Among 10 crystals that contain iodine, one is sought whose shear modulus equals 17 GPa to within 1 GPa. Candidates are calculated one by one with LDA in SIESTA.

Earlier calculations give the formation energy for every candidate. The values are as follows.

<table>
<tr><th>candidate</th><th>formation energy (eV/atom)</th></tr>
<tr><td>Zn2PI (P3m1)</td><td>-0.308</td></tr>
<tr><td>Be2PI (P3m1)</td><td>-0.237</td></tr>
<tr><td>MgZnPI (P3m1)</td><td>-0.513</td></tr>
<tr><td>Na4H3I (Pm-3m)</td><td>-0.456</td></tr>
<tr><td>Zn2AsI (R3m)</td><td>-0.268</td></tr>
<tr><td>Mg2PI (P3m1)</td><td>-0.745</td></tr>
<tr><td>Be2AsI (P3m1)</td><td>-0.156</td></tr>
<tr><td>MgI2 (CdI2 type)</td><td>-1.517</td></tr>
<tr><td>Cs2CdPbI6 (Fm-3m)</td><td>-1.402</td></tr>
<tr><td>MgScS2I (I-4m2)</td><td>-1.668</td></tr>
</table>

The choice is guided by earlier results for crystals that contain iodine. In these, a higher formation energy mostly accompanies a higher shear modulus. For the first candidate, Mg2PI, the calculated shear modulus is 9 GPa. To raise the value, a candidate with a higher formation energy is taken: Be2AsI, at -0.156 eV/atom. The result is 26 GPa. A straight line through the last two results puts the target at a formation energy of about -0.468 eV/atom. Of the remaining candidates, Na4H3I is nearest, with -0.456 eV/atom. It gives 14 GPa. A straight line through the two most recent points reaches the target at a formation energy of roughly -0.381 eV/atom. The nearest candidate left is Zn2PI, at -0.308 eV/atom, and its result is 17 GPa. This crystal fulfils the condition. The search ends after four runs.